At which biaxial strain in the (001) plane does the volume per atom of GaSb (zinc blende) reach 28.19 Å³, within 0.05 Å³? This is determined by calculations with PBEsol in VASP. No settings other than -1, 0, +1 and +2 % were considered in the calculations.

The first run, at +1 %, gives 28.85 Å³.
The next run used -1 %, which gave 28.22 Å³. This setting was chosen on the side indicated by physics, since stretching a crystal usually gives it more volume and the preceding value was too high.
The deviation from the target is within the tolerance. The search was therefore closed.